# Finding the pressure that gives LiCoO2 (R-3m) a wanted mean nearest-neighbour distance

The task in this entry is to find the pressure at which the mean nearest-neighbour distance of LiCoO2 (R-3m) comes to 1.9101 Å, with a tolerance of 0.0020 Å. I use PBEsol in Quantum ESPRESSO. The available settings are limited to 0, 5, 10 and 15 GPa. No other settings can be run.

At 5 GPa the result is 1.9368 Å. So far the result is too high. It is known that pressure usually brings the atoms closer together. This points me to 10 GPa, and that run gives 1.9230 Å. The linear estimate through the last two points is 14.7 GPa. Taking the nearest available setting, 15 GPa, I obtain 1.9108 Å. With this value inside the tolerance, the search is complete after three runs.